The task is to find the biaxial strain in the (001) plane at which AlCl3 (C2/m) has a volume per atom of 21.768 Å³, to within 0.040 Å³, using calculations with PET-MAD-S 1.6+D3(BJ) in UPET. For this task, the runs have been set up at -2.25, -1.5, -0.75 and 0 % and at no other settings.

At -1.5 %, where we start, the calculation gives 21.506 Å³. Since the value is too low and stretching a crystal usually gives it more volume, there is no need to test settings on the other side. The next run, at 0 %, produces 22.081 Å³.

A straight line through the last two runs reaches the target at about -0.82 %. The nearest available setting is -0.75 %, and it gives 21.793 Å³. This meets the target of 21.768 Å³ within the tolerance, and the search is complete.